Goal for Fe (bcc): find the pressure that gives a density of 8.56 g/cm³, to within 0.03 g/cm³. Runs are done in UPET 0.3.1 at the PET-OMat-S level. Runs can be done only at 0, 2, 4, 6 and 8 GPa.

Starting at 0 GPa, the calculation gives 8.14 g/cm³. So far the value is too low. Known from physics: pressure raises the density. Next run uses 2 GPa and gives 8.28 g/cm³.

A straight line through the last two runs reaches the target at about 6.0 GPa. The nearest available setting is 6 GPa, which gives 8.55 g/cm³. Close enough to 8.56 g/cm³. Stopped after three runs.